Finding the biaxial strain in the (0001) plane that gives WMoTe2Se2 (P-6m2) a chosen density

This example asks at which biaxial strain in the (0001) plane the density of WMoTe2Se2 (P-6m2) equals 8.462 g/cm³, to within 0.010 g/cm³. We answer it by calculations in VASP 6.6.1 with r2SCAN+D3(BJ). Calculations are available only at the following settings: -0.5, 0, +0.5 and +1 %.

Our starting point is 0 %, which gives 8.399 g/cm³.

The value so far is too low. Since stretching a crystal usually lowers its density, the next setting should lie on the side this indicates, so we try −0.5 %. It gives 8.465 g/cm³. The search therefore ends after two runs, since the result is within the tolerance.